# Search over biaxial strain in the (100) plane for a target in-plane stress of AlAg (C2/m)

For AlAg (C2/m), the biaxial strain in the (100) plane is varied until the in-plane stress is within 0.080 GPa of 0.691 GPa. All runs use PBE in Quantum ESPRESSO. The permitted settings are -1, -0.5, +0.5 and +1 %. No other values can be requested.

A first calculation at −1 % gives −0.903 GPa.

The current value is too low. Since more stretching needs more tensile stress, the next setting is +0.5 %, which gives 0.288 GPa.

From the last two points, a straight line predicts the target at about +1.01 %. Running at +1 %, the nearest available value, gives 0.656 GPa.

This is within the tolerance, and the search ends.